# Which biaxial strain in the (100) plane gives La4TeSO4 (Cmmm) the desired band gap

We seek the biaxial strain in the (100) plane that brings the band gap of La4TeSO4 (Cmmm) to 2.755 eV. The tolerance is 0.004 eV. Calculations use r2SCAN in the unnamed code. Calculations are available only at -0.8, 0, +0.8 and +1.6 %.

Run one uses +1.6 % and gives 2.709 eV. The search began at an end of the available settings. That result falls short of the target. The next candidate is 0 %, on the only side left. It yields 2.791 eV. A straight line through the last two runs reaches the target at about +0.70 %. The nearest available setting is +0.8 %. It gives 2.757 eV. The target is reached within the tolerance. In total, three runs were made.

The following table gives every run in sequence.

| strain (%) | band gap (eV) |
|---|---|
| 1.6 | 2.709 |
| 0 | 2.791 |
| 0.8 | 2.757 |